At what biaxial strain in the (001) plane does the band gap of InAlSb2 (I-42d) reach 0.326 eV within 0.020 eV? Runs with PBE+D3 in Quantum ESPRESSO settle this. The crystal structures had been relaxed beforehand with PBEsol. Calculations are available only at 0, +1, +2 and +3 %, so the answer must be chosen from these settings.

The search begins at 0 % with a value of 0.576 eV. The value from the first run, made at a limiting setting, exceeds the target. The search therefore continues on the only side left, where +1 % gives 0.447 eV.

From a linear estimate based on the last two runs, the target should lie near +1.9 %. The run at +2 %, the nearest available setting, gives 0.321 eV. The target of 0.326 eV is thereby reached within the tolerance, after three runs in total.